We look among 14 crystals of three elements for one with a maximum zone-centre phonon frequency without LO shift of 676.8 cm⁻¹, within 20.0 cm⁻¹. The candidates are calculated one after the other with MACE-MPA-0, using MACE 0.3.16.

The following table shows the mean nearest-neighbour distance of the candidates, as found in earlier calculations.

| candidate | mean nearest-neighbour distance (Å) |
|---|---|
| TaMoC2 (C2/m) | 2.1506 |
| B4PN3 (P-43m) | 1.6857 |
| YAg3Si2 (P6/mmm) | 2.7666 |
| TiCo4W (F-43m) | 2.4833 |
| Zr3Mn3Sn2 (P-6m2) | 2.9053 |
| NbCo2Ru (P4/mmm) | 2.6429 |
| Ag2AuSn (F-43m) | 2.9381 |
| LiInTe2 (P3m1) | 2.7525 |
| MnNi2Pt (Cmmm) | 2.6136 |
| FePdSi2 (P2_1) | 2.3500 |
| Al2CoPt (Heusler) | 2.5731 |
| VW2Si6 (Immm) | 2.5795 |
| Co3Ni3Pd2 (Pm) | 2.5084 |
| Sc2InP3 (P-6m2) | 2.6768 |

Within crystals of three elements, earlier calculations suggest that a larger mean nearest-neighbour distance usually comes with a lower maximum zone-centre phonon frequency without LO shift. That tendency guides which candidate is tried next.

For the first candidate, VW2Si6, the maximum zone-centre phonon frequency without LO shift comes out at 391.2 cm⁻¹. As the result lies below the target, the next choice is TaMoC2, with a smaller mean nearest-neighbour distance of 2.1506 Å. It gives 662.8 cm⁻¹. Since this agrees with 676.8 cm⁻¹, the crystal sought has been found, after two runs.